Among 13 crystals of three elements, the one sought has a volume per atom of 23.10 Å³, allowing 0.70 Å³. Its volume per atom is obtained candidate by candidate with PET-OMat-S+D3(BJ) in UPET 0.3.1.

Below, the candidates appear with their mean atomic mass, which is known in advance.

| candidate | structure | mean atomic mass (u) |
|---|---|---|
| SiPbAs2 | R3m | 96 |
| Na5PH2 | P4/mmm | 18 |
| InBiS3 | Cm | 84 |
| MgCd2Se3 | P6_3mc | 81 |
| ZnGeAs2 | Pna2_1 | 72 |
| Sn2Se3S | Cm | 84 |
| Cd4TeS3 | P-4m2 | 84 |
| BiSbSe3 | Cm | 114 |
| Al3InN4 | P3m1 | 31 |
| Hg6TeS5 | P31m | 124 |
| AlBN2 | R3m | 16 |
| Bi5SbSe6 | P3m1 | 137 |
| Ga3As2P | P6_3mc | 65 |

Earlier results for crystals of three elements show that those with a higher mean atomic mass mostly have a larger volume per atom. This guides the choice among the candidates.

The search opens with Na5PH2, whose volume per atom comes out as 20.63 Å³. With the result too low, Al3InN4 is chosen for its higher mean atomic mass of 31 u. It returns 11.64 Å³. Contrary to the rule of thumb, Al3InN4 lands further from the target. Other factors besides mean atomic mass play a part. Since the result falls short of the target, SiPbAs2 follows, its mean atomic mass being higher at 96 u. The result is 28.52 Å³. On a straight line through the previous two results, the target falls at a mean atomic mass of about 75 u. Next is ZnGeAs2 (72 u), giving 22.61 Å³. This crystal matches the target of 23.10 Å³ and is the one that was looked for. The search ends after four runs.